This search targets an effective electron mass of 0.54 mₑ (within 0.02 mₑ) among 9 crystals of space group Amm2. I calculate candidates one by one with LDA in GPAW.

The table gives the minimum direct gap of every candidate, as obtained in earlier calculations.

```
candidate  minimum direct gap (eV)
YAuS2O8                      2.457
YCuS2O8                      2.410
Ba2TiPbO6                    1.467
SnPbO3                       2.705
RbNa5S6                      1.579
ZrSiO4                       4.816
BaCaZr2O6                    3.625
SrCaHf2O6                    4.112
Sr2HfTiO6                    2.872
```

Since earlier results for crystals of space group Amm2 mostly pair a larger minimum direct gap with a larger effective electron mass, I use the minimum direct gap to pick which candidate to try.

1. I begin with ZrSiO4 and find an effective electron mass of 0.67 mₑ.
2. Too high. A crystal with a smaller minimum direct gap comes next, namely SrCaHf2O6 at 4.112 eV, which gives 0.78 mₑ.
3. The result for SrCaHf2O6 moved away from the target, against the rule of thumb, so the minimum direct gap is not all that matters. With the result above the target, I move to BaCaZr2O6, whose minimum direct gap of 3.625 eV is smaller. The calculation gives 0.72 mₑ.
4. Drawing a straight line through the two most recent results, I place the target at a minimum direct gap of about 2.164 eV. Among those left, YCuS2O8 (2.410 eV) lies nearest and gives 0.55 mₑ.

This crystal matches the target of 0.54 mₑ within the tolerance, so it is the one I was looking for. The search took four runs.